A target maximum zone-centre phonon frequency without LO shift among crystals of three elements

Here are 13 crystals of three elements. We want one whose maximum zone-centre phonon frequency without LO shift comes to 226.6 cm⁻¹, within 20.0 cm⁻¹. Candidates are calculated one after another with PBEsol in GPAW. For each candidate, the bulk modulus comes from earlier calculations. They are listed below.

| candidate | structure | bulk modulus (GPa) |
|---|---|---|
| HfSiC2 | P3m1 | 172.3 |
| ZrHfZn | I4mm | 113.2 |
| LuNbO4 | I4_1/amd | 143.1 |
| RbPbI3 | cubic perovskite | 17.4 |
| Ti2RuMo | P4/mmm | 208.9 |
| GaInAs2 | P-4m2 | 62.9 |
| MgZnO2 | R-3m | 172.8 |
| SrPbF4 | R-3m | 74.3 |
| TaNbB2 | Amm2 | 291.4 |
| LiYTe2 | R-3m | 36.8 |
| TiTaSi2 | P-6m2 | 170.2 |
| AlNiCu | P3m1 | 151.4 |
| K6SeS2 | I4/mmm | 19.6 |

In earlier results for crystals of three elements, those with a higher bulk modulus mostly had a higher maximum zone-centre phonon frequency without LO shift. This rule shapes which candidate comes next.

First up is LuNbO4, with a result of 890.1 cm⁻¹.

This is above the target. A candidate with a lower bulk modulus should help, and RbPbI3 has one, at 17.4 GPa. Its result is 77.5 cm⁻¹.

Following a straight line through the last two points leads to a bulk modulus of about 40.5 GPa. Among the remaining crystals, LiYTe2 is closest, at 36.8 GPa. It yields 229.5 cm⁻¹.

It lies within the tolerance, so this is the crystal that was sought. The search took three runs.